The aim is to find the biaxial strain in the (001) plane at which ZnCr2O4 (spinel) has a mean nearest-neighbour distance of 1.9782 Å, to within 0.0010 Å. Calculations use rigid-ion Morse in LAMMPS 22 Jul 2025. The available settings are -2.4, -1.2, 0, +1.2 and +2.4 %. No other settings can be run.

At 0 %, the first run gives 1.9738 Å. The last result is too low, and stretching a crystal usually moves its atoms apart. The next setting is +2.4 %. It yields 1.9834 Å. Drawing a straight line through the last two results gives about +1.1 %. At +1.2 %, the nearest setting, the result is 1.9783 Å. The result meets the target of 1.9782 Å within the tolerance. The search ends after three runs.